The volume per atom of SnSiO4 (P2_1/c) was to be brought to 9.98 Å³, within 0.02 Å³, by choosing the pressure. Each run used rigid-ion Morse in LAMMPS. Runs were possible only at 0, 2, 4 and 8 GPa.

A first calculation at 4 GPa returned 9.91 Å³. The value so far was too low. Since pressure lowers the volume per atom, the next run used 0 GPa, which gave 10.07 Å³.

A straight line through the last two runs reached the target at about 2.2 GPa. The nearest available setting, 2 GPa, gave 9.99 Å³. The result fell inside the tolerance, so no further runs were made. The search took three runs.